**Searching crystals that contain molybdenum for one with the wanted formation energy**

I went looking among 14 crystals that contain molybdenum for one with a formation energy of -0.6232 eV/atom (tolerance 0.0300 eV/atom), running UPET 0.3.1 with PET-OMat-S on one candidate after another. The table below lists the mean nearest-neighbour distance of each candidate, which I took from earlier calculations.

```
candidate	structure	mean nearest-neighbour distance (Å)
AlMoN2	P-3m1	2.07
Co3Mo3Si2Ge2	Pm	2.33
Ti2AlMo	Heusler	2.75
Cr4MoAs4C	P3m1	2.35
NbWMo2	Imm2	2.76
Co5Mo3	R32	2.37
WMoN2	Cm	2.18
WMoSi	P3m1	2.62
NbMoAs4	C2/m	2.75
FeMoP	Pnma	2.29
OsMo3	Pm-3n	2.57
Ti2CuMo	P4/mmm	2.70
CoNiMo6	Pm-3	2.50
NbMo5N6	C2/m	2.17
```

For crystals that contain molybdenum, previous results suggest that a larger mean nearest-neighbour distance tends to mean a higher formation energy, and I picked candidates accordingly.

The first candidate was NbWMo2. Its formation energy is -0.0715 eV/atom. Too high. Next I took FeMoP, whose mean nearest-neighbour distance is smaller (2.29 Å), and got -0.6122 eV/atom. So this is the crystal I was looking for, and I stopped after two runs.